To find which of 10 sheets that contain tellurium reaches a band gap of 1.41 eV within 0.04 eV, the candidates are calculated one by one with PBEsol+D3 in SIESTA. Listed in the following table is the mean nearest-neighbour distance of each candidate, as obtained in earlier calculations.

```
candidate                form  mean nearest-neighbour distance (Å)
Bi2Te3               2 layers                                3.096
BiSbTe3          single layer                                3.052
Ga5InTe5Se       single layer                                2.565
GaTe             single layer                                2.550
Sn4Te3SeS4           2 layers                                2.716
Bi2Sb2Te3Se3         2 layers                                2.914
AlGa10InTe10Se2  single layer                                2.546
In2TeSe              2 layers                                2.737
AlGa5Te5Se       single layer                                2.529
Ga2TeSe          single layer                                2.500
```

As earlier results for sheets that contain tellurium show, those with a larger mean nearest-neighbour distance tend to have a smaller band gap, which serves as a guide in choosing candidates. With Sn4Te3SeS4 as the first candidate, the result is 0.00 eV. The result is too low, so the next candidate should have a smaller mean nearest-neighbour distance: Ga2TeSe, at 2.500 Å, which gives 1.40 eV. Since the result is close enough to the target of 1.41 eV, this is the crystal sought, found after two runs.